Calculations with HSE06 in VASP, one candidate at a time, should find which of 9 crystals with the rock-salt structure has a mean nearest-neighbour distance of 2.463 Å within 0.020 Å. For every candidate, we already know the mean atomic mass, listed here:

| candidate | mean atomic mass (u) |
|---|---|
| ZnTe | 96.49 |
| SnSb | 120.23 |
| InAs | 94.87 |
| PdTe | 117.01 |
| TiP | 39.42 |
| YSb | 105.33 |
| CdTe | 120.00 |
| BeO | 12.51 |
| HgTe | 164.09 |

Earlier results for crystals with the rock-salt structure show that those with a higher mean atomic mass mostly have a larger mean nearest-neighbour distance, and this guides the choice of the next candidate.

1. For PdTe, the first candidate, the calculated mean nearest-neighbour distance is 2.770 Å.
2. The result lies above the target. We therefore turn to InAs, whose mean atomic mass of 94.87 u is lower, and obtain 2.832 Å.
3. Here the rule of thumb fails: InAs moves away from the target, which shows that the mean atomic mass is only part of the picture. Since the value is too high, we choose TiP, with a lower mean atomic mass of 39.42 u. The calculation gives 2.470 Å.

The crystal thus fulfils the condition, and the search ends after three runs.